### Searching crystals of space group I4/m that contain oxygen for a given effective electron mass

We look among 11 crystals of space group I4/m that contain oxygen for one whose effective electron mass is 0.324 mₑ, to within 0.010 mₑ. Each candidate is calculated separately with PBE in VASP. The table lists the band gap of every candidate, taken from earlier calculations.

| candidate | band gap (eV) |
|---|---|
| Sr2HfSnO6 | 3.86 |
| HfSnPb2O6 | 2.40 |
| Sr2HfPbO6 | 2.15 |
| Mg2HfSnO6 | 2.12 |
| Zr4HfO10 | 3.36 |
| Sr2TiSnO6 | 2.82 |
| Sr2NbBiO6 | 2.23 |
| HfPbO3 | 2.46 |
| Sr2GaSbO6 | 1.28 |
| MoTeO6 | 0.61 |
| Mg4CdO5 | 2.28 |

Earlier results for crystals of space group I4/m that contain oxygen show that those with a larger band gap mostly have a larger effective electron mass. That guides the choice here.

The first run, for Zr4HfO10, gives 0.857 mₑ. Too high, so we go to a smaller band gap: MoTeO6 (0.61 eV), which gives 0.318 mₑ. That settles it. This crystal is the one looked for.